Exercise: which of 10 crystals of two elements has a density of 5.680 g/cm³, within 0.200 g/cm³? The density is calculated with PET-OMat-S+D3(BJ) in UPET 0.3.1, one candidate at a time. We start from the mean atomic mass, which is known for all candidates:

\begin{tabular}{lrr}
\hline
candidate & structure & mean atomic mass (u) \\
\hline
MgS & P6\_3mc & 28.2 \\
GeO2 & Pccn & 34.9 \\
Li2O & antifluorite & 10.0 \\
Bi2S3 & Pnma & 102.8 \\
Sn3N4 & P31c & 58.9 \\
InN & wurtzite & 64.4 \\
CdS & rock salt & 72.2 \\
InTe & P6\_3/mmc & 121.2 \\
SnC & P6\_3mc & 65.4 \\
V2O5 & C2/c & 26.0 \\
\hline
\end{tabular}

Among crystals of two elements, a higher mean atomic mass mostly goes with a higher density. This is known from earlier results, and it guides our choice.

The first candidate is Li2O. Its density comes out as 2.145 g/cm³. The result lies below the target. So we turn to CdS, which has a higher mean atomic mass of 72.2 u. Its value is 6.008 g/cm³. The last two results define a straight line. On it, the target falls at a mean atomic mass of about 66.9 u. SnC comes closest, with 65.4 u, and gives 6.771 g/cm³. For SnC the value moved the wrong way. The rule of thumb fails here. The mean atomic mass alone does not decide the result. We continue. We are too high. A crystal with a lower mean atomic mass should help. Sn3N4 has 58.9 u and gives 5.742 g/cm³. This is the crystal sought. We found it after four runs.